Tuning the volume per atom of Zn3Cd3Te5S (Cm) through the biaxial strain in the (001) plane

We want the biaxial strain in the (001) plane at which Zn3Cd3Te5S (Cm) has a volume per atom of 28.36 Å³, give or take 0.03 Å³. To find it we run LDA calculations with SIESTA 5.4.2. What we have to work with is a fixed set of settings, namely -1.5, -1, -0.5 and 0 %.

The first run is at 0 %, and it comes out at 28.71 Å³. What we have so far is too high. Physics helps here: stretching a crystal usually gives it more volume. Following that, the next setting is −0.5 %, and it gives 28.54 Å³. Drawing a straight line through the last two points puts the target near −1.03 %, so we go to −1 %, the closest available setting, and get 28.36 Å³. That is within the tolerance of the target, so the search stops here.